We want the transverse strain of ZnSn5O6 (Pmm2) at -0.899 %, within 0.090 %. Calculations with PBE+D3(BJ) in CP2K 2026.2 tell us which strain along [010] under uniaxial stress achieves this. The answer has to come from a fixed set of settings, because runs are possible only at -2, -1, +1 and +2 %.

Our first setting is -2 %. It gives 0.918 %. So far the result is too high. We know that a crystal that is stretched in one direction usually shrinks across it. This points us to -1 %, and the run there gives 0.463 %. The last two runs, joined by a straight line, put the target at about +2.0 %. We take +2 % as the nearest setting and find -0.838 %. We are now within the tolerance, so no further run is needed. The search takes three runs in total.